The pressure is sought at which TaVO4 (Cmmm) has a lattice parameter c of 3.0390 Å, with a tolerance of 0.0030 Å. Calculations with PW91 in SIESTA decide the question. The set of permitted settings is restricted to 0, 5, 10, 15 and 20 GPa.

The first run, at 15 GPa, gives 2.9926 Å. Present result: too low. Relevant relation: pressure usually shortens the lattice parameters. Next setting: 10 GPa. Result at 10 GPa: 3.0082 Å. A straight line through the two most recent runs puts the target at roughly 0.1 GPa. The next run uses 0 GPa, the closest possible setting, and yields 3.0411 Å. With this result the target of 3.0390 Å is reached within the tolerance, and the search stops.